Runs with PBE in GPAW determine at which biaxial strain in its plane the mean nearest-neighbour distance of WMo2S6 (single layer) comes to 2.4385 Å, within 0.0010 Å. Results can be obtained for 0, +1.2, +2.4 and +3.6 %, but not for intermediate or other settings.

The run at 0 % comes first and gives 2.4140 Å. The value so far is too low. Since stretching a crystal usually moves its atoms apart, the next setting is +1.2 %, which gives 2.4219 Å. Fitting a straight line to the last two runs puts the target near +3.7 %. At +3.6 %, the nearest available setting, the result is 2.4390 Å. This lies within the tolerance, and the search is complete.